The question is what pressure brings the lattice parameter c of MnFePdPt (Pmmm) to 3.779 Å, give or take 0.003 Å. It is settled by PBEsol calculations in VASP. The available settings are 0, 2.5, 5 and 10 GPa, and no others.

First run at 0 GPa: the result is 3.848 Å. So far the result is too high. It is known that pressure usually shortens the lattice parameters. The search therefore moves to 2.5 GPa, which gives 3.829 Å. On a linear estimate the target lies at about 9.1 GPa. The nearest setting that can be used is 10 GPa. It gives 3.780 Å. The result is within the tolerance. The search is complete after three runs.

Summary of every run, earliest first.

```
pressure (GPa),c (Å)
0,3.848
2.5,3.829
10,3.780
```